Goal of this search: a volume per atom of 28.870 Å³ for Bi2Te3 (R-3m), with a tolerance of 0.300 Å³. The setting varied is share of Te replaced by Se. Calculations use r2SCAN+D3(BJ) in the unnamed code. Each run must use one of the listed settings. These are 0, 33.3, 66.7, 83.3 and 100 %.

Run one is at 83.3 %. It yields 30.081 Å³. That is too high. One run does not show which way to go. So a second run follows at 66.7 %. It gives 31.089 Å³.

This step made things worse. A run on the other side, at 100 %, gives 29.017 Å³. That is close enough to 28.870 Å³. The search stops after three runs.

Below, the same runs are shown as a table, from first to last.

| share replaced (%) | volume per atom (Å³) |
|---|---|
| 83.3 | 30.081 |
| 66.7 | 31.089 |
| 100 | 29.017 |